Locating the share of Ga replaced by Al that yields a desired band gap for Ga3InAs3P (Pm)

This section locates the share of Ga replaced by Al at which the calculated band gap of Ga3InAs3P (Pm) equals 0.99 eV, within 0.04 eV. All runs use PBEsol in VASP. No setting other than 0, 33.3, 66.7 and 100 % can be sampled.

At 33.3 %, the initial calculation yields 0.68 eV. With the result below the target and only one point available, a run at 0 % tests the direction. It returns 0.33 eV. Linear estimation from the two latest runs gives about 63 %. The nearest available setting is 66.7 %, which returns 1.01 eV. The search is complete after three runs, since this value matches the target within the tolerance.

Below, the runs appear in the order in which they were made.

```
share replaced (%)  band gap (eV)
33.3                         0.68
0                            0.33
66.7                         1.01
```